At what biaxial strain in the (11-20) plane does the band gap of SiGe5N8 (R-3m) reach 3.27 eV, within 0.03 eV? Calculations with HSE06@PBE in GPAW were used to find out. The crystal structures were relaxed beforehand with PBE, a different method from the one used for the values here. Bear in mind that we can only look at 0, +0.75, +1.5 and +2.25 %, since those are the settings for which runs can be done here.

A first calculation at +0.75 % yields 3.13 eV. That is too low, and one run alone does not show which way to move, so a second run was made at +1.5 %. It gives 2.92 eV. A straight-line estimate through the last two runs lands at about +0.25 %. Since 0 % is the nearest available setting, that was run next, giving 3.25 eV. This is within the tolerance of the target, so the search stops here after three runs.

For reference, here are the runs from this entry in the order in which they were done.

| strain (%) | band gap (eV) |
|---|---|
| 0.75 | 3.13 |
| 1.5 | 2.92 |
| 0 | 3.25 |